### Share of Re replaced by Fe as a control on the volume per atom of TiRe (CsCl type)

The aim here is to find the share of Re replaced by Fe at which TiRe (CsCl type) attains a volume per atom of 13.09 Å³, to within 0.10 Å³. The volume per atom is computed with PET-OMAD-S in UPET. Calculations are available only at the following settings: 0, 25, 50, 75 and 100 %.

At 25 %, the initial run returns 14.19 Å³. The value lies above the target. Since one run alone cannot show the direction, we try 75 % next and obtain 13.08 Å³. This meets the target of 13.09 Å³ within the tolerance, which concludes the search after two runs.